Screening crystals that contain lead for a given maximum zone-centre phonon frequency without LO shift

This section describes how I searched 15 crystals that contain lead for a maximum zone-centre phonon frequency without LO shift of 468.1 cm⁻¹ (within 20.0 cm⁻¹), computing the maximum zone-centre phonon frequency without LO shift for each candidate in turn with PET-OMAD-S in UPET 0.3.1. Each candidate's mean atomic mass is known in advance, as shown in the table below.

| candidate | mean atomic mass (u) |
|---|---|
| Pb5SeS4 (I4/mmm) | 124 |
| ZnPb2Te3 (P-3m1) | 144 |
| Zn2Pb2Te3S (Pm) | 120 |
| Ge2Pb3C (I-4m2) | 130 |
| TlPbBr3 (I4/mcm) | 130 |
| Tl2SnPbTe4 (C2/m) | 156 |
| Si4Sn5Pb7 (P3m1) | 135 |
| Si3Sn2Pb3 (P3m1) | 118 |
| CsPbI2Cl (Pmmm) | 126 |
| PbAs2O6 (P-31m) | 50 |
| ZnPbTe2 (R-3m) | 132 |
| SnPb4Te4Se (R3m) | 154 |
| GeSnPb3C3 (R3m) | 106 |
| TlPbI3 (cubic perovskite) | 158 |
| Li3Pb (Fm-3m) | 57 |

Among crystals that contain lead, a higher mean atomic mass has mostly gone with a lower maximum zone-centre phonon frequency without LO shift in earlier results, and I chose candidates accordingly.

Starting with Ge2Pb3C, I obtain 388.1 cm⁻¹.

Since the result falls short of the target, the next candidate has a lower mean atomic mass. I took Si3Sn2Pb3 (118 u) and obtained 474.2 cm⁻¹.

This crystal is therefore the one I was looking for.